A search among crystals of space group P4/nmm that contain fluorine for a given Grüneisen parameter

This search looks among 10 crystals of space group P4/nmm that contain fluorine for one with a Grüneisen parameter of 2.556, within 0.030. Candidates are calculated one by one with PET-OMAD-S in UPET.

Earlier calculations give the Debye temperature of each candidate. The table lists these values.

```
candidate  elastic Debye temperature (K)
SrAgTeF                           214.71
SrBrF                             258.43
SrZnAsF                           297.36
CaAgTeF                           237.96
PbClF                             202.33
BaZnAsF                           264.58
CaZnAsF                           336.64
BaBrF                             206.51
BaCuSF                            293.41
SrClF                             312.25
```

For crystals of space group P4/nmm that contain fluorine, earlier results link the Debye temperature and the Grüneisen parameter. A higher Debye temperature mostly means a smaller Grüneisen parameter. The choice of candidates follows this rule. For BaBrF, the first candidate, the calculated Grüneisen parameter is 1.849. Since the value is too low, we move to a lower Debye temperature. The candidate is PbClF (202.33 K), which gives 2.554. This is the crystal we were looking for. No more candidates are needed.